The task is to determine the biaxial strain in the (001) plane at which the strain normal to the plane of Al3Ga2In3P8 (Cm) reaches 0.454 %, within 0.090 %. This is addressed by calculations with PET-MAD-S 1.6 in UPET. Calculations are available only at the following settings: -1.5, -0.75, +0.75 and +1.5 %.

The first run, at +1.5 %, gives −0.884 %. At this stage the result is too low. It is known that a crystal that is stretched in a plane usually gets thinner across it. The search therefore moves to +0.75 %, where the value is −0.463 %. The linear estimate based on the last two runs is approximately −0.88 %. The closest setting that can be used is −0.75 %, and it yields 0.427 %. This meets the tolerance, and the search is complete after three runs.